Which of these 8 crystals that contain tin reaches a mean nearest-neighbour distance of 2.5346 Å (within 0.0300 Å)? We check one candidate after another with PBEsol calculations in CP2K.

The mean atomic mass is already known for every candidate, as listed below.

```
candidate     structure  mean atomic mass (u)
Li2HgSn           F-43m                    83
Sn7C              P-43m                   105
Sr2ZrSnO6          I4/m                    48
HfSnS4             Cmmm                    71
In2Sn      antifluorite                   116
SnSiO4           Pmn2_1                    35
BaSn2PbO6        P4/mmm                    68
SiSn2Pb             R3m                   118
```

In earlier results for crystals that contain tin, the crystals with a larger mean nearest-neighbour distance were mostly the ones with a higher mean atomic mass, so we use the mean atomic mass to guide the search. Starting with Li2HgSn, we get 2.9536 Å. Too high, so the next candidate should have a lower mean atomic mass. We take SnSiO4 (35 u) and get 1.8709 Å. Drawing a straight line through the last two points, the target should be near a mean atomic mass of 64 u. We take BaSn2PbO6 (68 u), the nearest one left, and get 2.2541 Å. Since that falls short, we go for a higher mean atomic mass. HfSnS4, with a mean atomic mass of 71 u, gives 2.5134 Å. This crystal meets the target of 2.5346 Å within the tolerance, and the search ends.